I search for the biaxial strain in the (001) plane at which the mean nearest-neighbour distance of WO3 (ReO3 type) comes to 1.9494 Å, accepting a deviation of 0.0020 Å. Each run is a PET-OMat-S calculation in UPET. I can only carry out calculations at 0, +1, +2 and +3 % and at no other setting.

At 0 % I obtain 1.9286 Å. The result is too low. I know that stretching a crystal usually moves its atoms apart, so the next setting is +1 %. It gives 1.9371 Å. From the last two points, a straight line gives roughly +2.4 %. The closest setting I can use is +2 %, and it gives 1.9463 Å. The last step went the right way but not far enough, so I go on to +3 %. It gives 1.9544 Å. Between the neighbouring settings +2 % and +3 % the result passes the target of 1.9494 Å, but neither comes close enough. The nearest is +2 % at 1.9463 Å. Interpolating linearly, I estimate the target would be reached at about +2.4 %.